Sought here is the biaxial strain in the (001) plane at which AlN (rock salt) attains a maximum zone-centre phonon frequency without LO shift of 559.8 cm⁻¹, within 7.0 cm⁻¹, as calculated with PBEsol in the unnamed code. Calculations can only be run at -3.6, -2.4, -1.2 and 0 %.

With the first setting, 0 %, the value is 463.8 cm⁻¹. A value that is too low, from a first run at an extreme setting, leaves settings on one side only. Next in line was −2.4 %, which gave 561.4 cm⁻¹. That is close enough to 559.8 cm⁻¹, so the search stops after two runs.